This section determines the share of Zn replaced by Mg that gives BaZnBO3F (P-6) a lattice parameter a of 5.1378 Å, within 0.0050 Å, from PBE calculations in VASP. The available settings are limited to 0, 33.3, 66.7 and 100 %.

The first run, at 100 %, gives 5.2154 Å. Since the first run starts from the edge of the range and gives too high a value, the search can only move one way. The run with 66.7 % follows and gives 5.1798 Å.

The last two runs define a straight line that meets the target at about 27 %. We therefore calculate at 33.3 %, the nearest option, which gives 5.1492 Å. A further step in the same direction, to 0 %, gives 5.1229 Å. No setting meets the tolerance. The target of 5.1378 Å lies between the results for 0 % and 33.3 %, which are neighbouring settings, but neither result falls within the tolerance. The closer of the two is 33.3 %, with 5.1492 Å. A linear interpolation between the two results reaches the target at about 19 %.